For Nb4AsP3 (Cm), a density of 11.29 g/cm³ is wanted, within 0.20 g/cm³. The share of Nb replaced by Ta that gives it is found from PBE calculations in VASP 6.6.1. The runs are limited to 0, 25, 50, 75 and 100 %.

A first run at 50 % gives 9.08 g/cm³. The value is too low. Which way to go cannot be told from one run. A second run at 0 % gives 6.83 g/cm³.

A straight line through the last two runs reaches the target at about 99 %. The nearest available setting is 100 %. It gives 11.34 g/cm³. At 100 %, 11.34 g/cm³ is obtained. This meets the target of 11.29 g/cm³. In all, three runs were made.